**Screening of crystals that contain cobalt by volume per atom**

This entry records a search among 9 crystals that contain cobalt for one with a volume per atom of 10.47 Å³, to within 0.50 Å³. Candidates are calculated one after another using PBE+U in VASP 6.6.1.

As a guide, the mean atomic mass of each candidate is tabulated below.

```
candidate,mean atomic mass (u)
SmEu2InCo3 (Cmcm),107
Cs6FeCoO5 (Cm),76
Co2SiO4 (P2_1/c),30
EuMgAl3Co (Pmma),53
K2ZrCo3F12 (R-3m),32
CoAgSiO4 (C222_1),37
MnCo4SbO8 (C2/m),39
LaGdCo4Ni6 (Pmmm),74
V2MnCoO6 (R3),31
```

Previous results for crystals that contain cobalt point to a common tendency, namely that a higher mean atomic mass mostly accompanies a larger volume per atom. This informs the choice. The search began with LaGdCo4Ni6. Its volume per atom came out as 14.12 Å³. As the value is too high, the search moved to a lower mean atomic mass, choosing EuMgAl3Co (53 u). The calculation gave 19.32 Å³. The result for EuMgAl3Co moved away from the target, contrary to the rule of thumb. The mean atomic mass is evidently not the sole factor. The search continues. As the value is too high, the search moved to a lower mean atomic mass, choosing Co2SiO4 (30 u). The calculation gave 10.82 Å³. This identifies the crystal in question, and no further candidates were examined.